Selecting from crystals of space group Cm by Young's modulus

Calculations with PET-MAD-S 1.6 in UPET are used to find which of 9 crystals of space group Cm has a Young's modulus of 69.15 GPa. Candidates are taken one by one, and a deviation of up to 10.00 GPa is accepted. Known values of the volume per atom, from earlier calculations, are listed for each candidate below.

| candidate | volume per atom (Å³) |
|---|---|
| Si5Ge4PbC2 | 18.7 |
| Ga5SbAs2P2 | 22.8 |
| Ga5InSb6 | 29.9 |
| ZrHf5C3N3 | 12.2 |
| Al2GaSbN2 | 14.7 |
| Ge4Sn4Te7Se | 30.4 |
| Y2GaIn3N6 | 15.7 |
| GaIn5Sb3As3 | 30.5 |
| ZrTaNb4N6 | 11.2 |

Previous results for crystals of space group Cm suggest a link: a larger volume per atom mostly comes with a lower Young's modulus. The choice of candidates follows this. Al2GaSbN2 is calculated first. The result is 174.27 GPa. The result is above the target. A crystal with a larger volume per atom is next, Si5Ge4PbC2 at 18.7 Å³, and it gives 137.79 GPa. The value lies above the target, so the next candidate needs a larger volume per atom. Ga5SbAs2P2, with 22.8 Å³, gives 103.02 GPa. Since the value is too high, Ga5InSb6 is chosen next for its larger volume per atom, 29.9 Å³. It gives 71.29 GPa. Ga5InSb6 meets the target with 71.29 GPa, after four runs.